The search is among 12 crystals of space group Cmcm. The target is a density of 5.165 g/cm³, within 0.200 g/cm³. Calculations are made singly, with PBE in VASP.

The candidates are listed below, with their known mean atomic mass.

| candidate | mean atomic mass (u) |
|---|---|
| Nd4O | 119 |
| SbP | 76 |
| LiGeN | 31 |
| Na2GeO2 | 30 |
| Al2H | 18 |
| Os | 190 |
| SiBi2Te5 | 136 |
| NaPd | 65 |
| ZrC2 | 38 |
| AgBiSCl2 | 84 |
| CaIrO3 | 56 |
| RbIr | 139 |

It has been found for crystals of space group Cmcm that, where the mean atomic mass is higher, the density is mostly higher as well. This guides the search.

The first candidate is AgBiSCl2. Its density comes out as 5.624 g/cm³. The value is too high. The next candidate, SbP, has a lower mean atomic mass (76 u). For it, 5.256 g/cm³ is obtained. The target of 5.165 g/cm³ is met by this crystal. The search stops here.